The search concerned YB6 (Pm-3m): at which pressure would its lattice parameter a be 4.015 Å, within 0.004 Å? It was carried out with PET-OMAD-S in UPET. Calculations could be performed at 0, 2.5, 5, 7.5 and 10 GPa, and at these settings alone.

The first run, at 0 GPa, gave 4.075 Å. The value obtained so far was too high. Since pressure usually shortens the lattice parameters, the next run used 2.5 GPa, which gave 4.054 Å. A linear estimate from the last two runs placed the target near 7.1 GPa. The run was made at the nearest available setting, 7.5 GPa, and gave 4.014 Å. It fell within the tolerance, so the search stopped at this point.